This search looks for the thickness of a film with (010) faces at which the minimum direct gap of Ag2S (Cmcm) hits 2.966 eV to within 0.050 eV, using HSE06@PBE as implemented in GPAW. The atomic positions and cell shapes used here were obtained earlier with r2SCAN. Runs are possible only at 3.5, 6.9, 10.4 and 13.9 Å.

The first run, at 3.5 Å, gives 3.402 eV. With the first run at an end of the range and its value too high, there is just one side left to search. Next in line is 10.4 Å, giving 2.506 eV. The target lies between the results at 3.5 Å and 10.4 Å, so the next run is at 6.9 Å, between the two. It gives 2.985 eV. This is within the tolerance, and the search is complete after three runs.